### Screening crystals of space group Imm2 by band gap

Which of 13 crystals of space group Imm2 has a band gap of 1.4 eV, within 0.1 eV? We answer this by calculating the band gap with LDA in FLEUR MaX-R8.1, one candidate after the other. The crystal structures were relaxed beforehand with PBE, a different method from the one used for these values. Each candidate's mean atomic mass is known in advance. The values are:

```
candidate,mean atomic mass (u)
Al2InSb3,89.0
GdZnCu,95.4
Cs2SnI4Br2,116.9
YScInN3,48.5
Al2InAs3,65.6
LaZnCu,89.3
MnCrTe2,90.5
YZnCu,72.6
Al2InP3,43.6
Nb2CN,53.0
LaYAl2O6,37.8
AlGa4P5,46.1
YZrFe2Co2,68.3
```

In earlier results for crystals of space group Imm2, the band gap has mostly been smaller where the mean atomic mass is higher, so the mean atomic mass serves as a guide for picking candidates.

First up is LaZnCu, with a result of 0.0 eV.

That is too low, so the next candidate has a lower mean atomic mass: Al2InAs3, with 65.6 u. It gives 0.7 eV.

Fitting a straight line to the last two results places the target at a mean atomic mass of about 41.9 u. Al2InP3, at 43.6 u, is the closest of those left, and its result is 1.4 eV.

That settles it after three runs: this crystal is the one we were looking for.